# Estimated Vickers hardness screening across crystals that contain arsenic

Target: an estimated Vickers hardness of 0.4 GPa, within 0.1 GPa, among 12 crystals that contain arsenic. Each candidate is calculated separately with CHGNet 0.3.0 in the chgnet package. The candidates and their volume per atom, taken from earlier calculations:

| candidate | volume per atom (Å³) |
|---|---|
| GaAlAs2 (P-4m2) | 23.7 |
| AlAs (wurtzite) | 23.6 |
| Ga4As3P (P-43m) | 22.9 |
| GaAs (wurtzite) | 24.0 |
| AlAs (zinc blende) | 23.6 |
| InAs (wurtzite) | 29.7 |
| Ga4As3N (P-43m) | 20.6 |
| Ga2BAs3 (P3m1) | 19.9 |
| Ga3InAs4 (P-43m) | 25.4 |
| BAs (zinc blende) | 14.2 |
| GaInAs2 (P3m1) | 26.6 |
| Ga4Sb3As (P-43m) | 28.3 |

Earlier results for crystals that contain arsenic show that those with a larger volume per atom mostly have a lower estimated Vickers hardness. This guides the choice of candidates.

Starting with GaAs gives 0.8 GPa. This is too high, so a crystal with a larger volume per atom is next: Ga3InAs4, with a volume per atom of 25.4 Å³. It gives 0.4 GPa. This meets the target within the tolerance, and the search among the crystals ends here.